The question here is which of 14 films that contain indium has a band gap of 1.649 eV, to within 0.060 eV. We calculate the band gap for one candidate at a time with PBEsol in GPAW. The mean nearest-neighbour distance of each candidate is already known from earlier calculations and is listed below.

| candidate | crystal structure | film | mean nearest-neighbour distance (Å) |
|---|---|---|---|
| AlInO3(11-20) | R3m | 8.1 Å | 1.8956 |
| GaIn3Sb2As2(010) | Cm | 6.6 Å | 2.5979 |
| YInN2(001) | I4_1/amd | 4.6 Å | 2.2510 |
| In4AsP3(010) | Cm | 10.5 Å | 2.5326 |
| In2AsP(11-20) | R3m | 6.3 Å | 2.5543 |
| Ga3In2As5(100) | C2 | 13.8 Å | 2.5202 |
| Al2InAsP2(100) | Imm2 | 8.0 Å | 2.3907 |
| LiInAgPd(110) | F-43m | 9.0 Å | 2.7026 |
| In2CS(11-20) | P3m1 | 7.6 Å | 2.2324 |
| In3AsN2(100) | Imm2 | 7.5 Å | 2.1898 |
| AlInP2(11-20) | P3m1 | 8.0 Å | 2.3856 |
| InAlN2(010) | Pna2_1 | 6.6 Å | 1.9017 |
| LaLuInPd2(100) | – | 8 Å, La at the surface | 2.8172 |
| In2Cu3(111) | – | 10 Å, In at the surface | 2.5296 |

The choice is guided by earlier results for films that contain indium, in which candidates with a larger mean nearest-neighbour distance mostly have a smaller band gap.

1. A first calculation, for LaLuInPd2(100), yields a band gap of 0.000 eV.
2. Too low, then, so we look for a smaller mean nearest-neighbour distance and pick In3AsN2(100) (2.1898 Å). The result is 0.606 eV.
3. Since the value is too low, a crystal with a smaller mean nearest-neighbour distance comes next. That is AlInO3(11-20), at 1.8956 Å, and it yields 1.607 eV.

That makes this the crystal we were after, and the search is complete.